Our question is which of 16 crystals of four elements has a formation energy of -2.402 eV/atom, allowing a tolerance of 0.100 eV/atom. We calculate the formation energy with PBE in VASP, one candidate after another.

We can draw on earlier calculations here, since they give the mean nearest-neighbour distance of every candidate. The table that follows summarizes them.

| candidate | structure | mean nearest-neighbour distance (Å) |
|---|---|---|
| HfSiGe2O8 | C222 | 1.876 |
| Ag2Bi2Te3S3 | Cm | 2.631 |
| BaCaMn2O6 | P-6m2 | 2.090 |
| GePbS2O2 | Cmmm | 2.138 |
| CsAlSiO4 | P6_3 | 1.873 |
| Sc2AlIn2N5 | I4mm | 2.160 |
| ZrWSi2O8 | Pm | 1.863 |
| TiIrRu2O8 | P2/m | 1.976 |
| Al2Ga2PN3 | Amm2 | 1.999 |
| Cs3Ta2NbO9 | P-3m1 | 2.242 |
| MgCd2Sn3O6 | P3m1 | 2.202 |
| BaCaLi2Zn2 | Amm2 | 3.026 |
| BaLiGaF6 | P312 | 2.026 |
| Ca2ZnBN3 | I4/mmm | 1.837 |
| TiTa8AlC6 | P-6m2 | 2.293 |
| InBSbAs | Pm | 2.384 |

We can let earlier results guide the search. Among crystals of four elements, those with a larger mean nearest-neighbour distance have mostly also shown a higher formation energy. The first candidate is TiIrRu2O8, and the calculation gives a formation energy of -1.451 eV/atom. Since the result is too high, the next candidate should have a smaller mean nearest-neighbour distance. ZrWSi2O8, at 1.863 Å, gives -2.466 eV/atom. This crystal therefore meets the target of -2.402 eV/atom within the tolerance, and the search stops after two runs.